The task is to find the strain along [0001] under uniaxial stress that gives Zr3Si5C8 (P3m1) a maximum zone-centre phonon frequency without LO shift of 872.9 cm⁻¹ within 2.0 cm⁻¹. Each run is a PBE calculation in VASP 6.6.1. The set of possible settings is fixed: -1, 0, +1 and +2 %.

The first run is at 0 % and gives 859.0 cm⁻¹.

Too low, and one result says nothing about the direction. The next run, at -1 %, gives 873.7 cm⁻¹. That meets the target within the tolerance, and the search ends there.